To find the strain along [001] under uniaxial stress that gives ScNiSb (half-Heusler) a transverse strain of -0.53 % within 0.06 %, I ran WC calculations in Quantum ESPRESSO 7.5. Settings other than -2.4, -1.2, +1.2 and +2.4 % cannot be run.

Starting at -1.2 % gives 0.25 %. The value so far is too high. Since a crystal that is stretched in one direction usually shrinks across it, the next run was +1.2 %, which gave -0.28 %. A straight line through the last two runs reaches the target at about +2.3 %. The nearest available setting is +2.4 %, which gives -0.54 %. The result is within the tolerance. The search is finished after three runs.